Which of 12 crystals that contain lithium has a density of 10.85 g/cm³, within 0.20 g/cm³? The density is calculated with SevenNet-0 in SevenNet 0.13.0, one candidate at a time. We already know the mean atomic mass of all candidates:

```
candidate   structure  mean atomic mass (u)
LiAgO          I4/mmm                  43.6
Li3Y            Fm-3m                  27.4
LiZr2SbO6      P4/mmm                  40.7
LiGa2AgO4        P3m1                  39.8
Na2LiAlF6       Fm-3m                  19.4
KLiMn2O4         Pmm2                  27.5
CsLiAu2Cl6      I-4m2                  74.6
LiAgPdO2         Imm2                  50.6
LiHg3        P6_3/mmc                 152.2
LiRuN          P6_3mc                  40.7
LiCl        rock salt                  21.2
Li2CuTeS3I         Cm                  53.5
```

We can be guided by a trend seen before in crystals that contain lithium: those with a higher mean atomic mass mostly have a higher density.

1. A calculation for LiRuN comes first and yields 5.30 g/cm³.
2. The result is below the target. The next candidate should have a higher mean atomic mass, so we take CsLiAu2Cl6 (74.6 u) and obtain 4.05 g/cm³.
3. For CsLiAu2Cl6 the result moved the wrong way. The mean atomic mass is a useful guide but not a complete one, so we continue. We are below the target, so we move to LiHg3, with a higher mean atomic mass of 152.2 u. Its result is 10.97 g/cm³.

This crystal meets the requirement, and we stop here after three runs.